For Na3Bi (P6_3/mmc), we look for the thickness of a film with (0001) faces at which the band gap comes to 0.40 eV, allowing 0.01 eV either way. We use HSE06 in VASP 6.6.1 for each calculation. Before these calculations, the crystal structures had been relaxed with a different method, PBEsol. We can only run the calculations at the following settings: 4.8, 9.6, 14.4 and 19.3 Å. Values in between are not available.

The first run, at 9.6 Å, gives 0.53 eV. We are above the target, and one run is not enough to know the direction. So the next run is at 4.8 Å, and it gives 0.58 eV.

Moving in this direction made things worse, so next we try 14.4 Å, on the other side, and get 0.45 eV. Since the last step helped but fell short, the next run goes further, to 19.3 Å. It gives 0.40 eV. Good, that lies within the tolerance of the target value. The search ends here.

To sum up, this table shows each run we made, in the same order as in the text.

```
thickness (Å)  band gap (eV)
9.6                     0.53
4.8                     0.58
14.4                    0.45
19.3                    0.40
```